# Screening crystals of space group Pm-3m by density of states near the Fermi level

Among 16 crystals of space group Pm-3m, one with a density of states near the Fermi level of 0.99 states/eV per atom, within 0.05 states/eV per atom, was sought. Candidates were calculated one after another with r2SCAN in the unnamed code. Values of volume per atom for all candidates were available from earlier calculations and are tabulated below.

| candidate | volume per atom (Å³) |
|---|---|
| Ca3GeAs | 32.737 |
| ZrTi3N4 | 10.246 |
| Zr4O | 18.836 |
| Y3MgO | 22.603 |
| Ti3AlC | 14.471 |
| Sr3ZnO | 27.452 |
| Sc3CuO | 16.144 |
| Pr3GaC | 25.504 |
| Ti3CdC | 15.055 |
| YB6 | 9.766 |
| Zr3HfC4 | 12.925 |
| Hf3CuN4 | 11.205 |
| Y3CuN | 21.234 |
| Zr4CN3 | 12.302 |
| Hf4C3N | 12.260 |
| Sc3ZnO | 16.415 |

For crystals of space group Pm-3m, earlier results indicated that the density of states near the Fermi level was mostly higher when the volume per atom was larger. Candidates were picked on that basis.

First, ZrTi3N4 was calculated. Its density of states near the Fermi level came out as 0.42 states/eV per atom.

Since the value fell short of the target, Sc3CuO was chosen for its larger volume per atom of 16.144 Å³. Its result was 0.97 states/eV per atom.

This crystal met the target, so the search stopped here.